The goal is to find the pressure that gives BP (zinc blende) a volume per atom of 10.77 Å³, within 0.06 Å³. Calculations with PBE in SIESTA are used for this. The set of possible settings is 0, 5, 10 and 20 GPa, and no others can be run.

At 0 GPa, the first run gives 12.00 Å³. So far the result is too high. Since pressure lowers the volume per atom, the next setting should be 10 GPa. The run with 10 GPa gives 11.33 Å³. Following a straight line through the last two points, the target lies near 18.4 GPa. The next run is therefore at 20 GPa. It gives 10.81 Å³. The result matches 10.77 Å³ within the tolerance. So the search stops after three runs.